The question is which share of Ta replaced by Hf brings the lattice parameter b of Ta4WC5 (Immm) to 4.506 Å, within 0.007 Å. Calculations with PBEsol in GPAW answer it. Runs are possible only at 0, 25, 50, 75 and 100 %.

Run one is at 100 %. It gives 4.554 Å. The first setting lay at the edge of the range. The resulting value was too high. The search could only continue in one direction. It continued with 75 %. The value there is 4.506 Å. The value falls inside the tolerance. The search took two runs in all.